Search over thickness of a film with (11-20) faces for a specified band gap of BeTe (wurtzite)

The aim is to establish, by HSE06 calculations in VASP 6.6.1, the thickness of a film with (11-20) faces at which the band gap of BeTe (wurtzite) equals 3.8 eV to within 0.1 eV. All structures were first relaxed at the PBE level. Runs are limited to 4, 8, 12 and 16 Å, and no intermediate settings are available.

Starting at 12 Å, the value obtained is 3.0 eV. The result falls short of the target, but one run cannot show the trend. A second run at 8 Å gives 3.2 eV. The change was in the right direction but insufficient, so we went on to 4 Å, which gives 3.8 eV. That lies within tolerance, and no further runs are needed.